Which strain along [001] under uniaxial stress gives NaTaO3 (cubic perovskite) the wanted density

To find the strain along [001] under uniaxial stress at which NaTaO3 (cubic perovskite) has a density of 6.702 g/cm³ (within 0.010 g/cm³), I ran PBE calculations in VASP. We can run the calculations at -3, -1.5, 0, +1.5 and +3 % and at no other setting.

A first calculation at 0 % returns 6.634 g/cm³.

So far the value is too low. The next setting follows from the fact that stretching a crystal usually lowers its density, which points to −1.5 %. Its result is 6.707 g/cm³.

This is close enough to 6.702 g/cm³, and the search ends after two runs.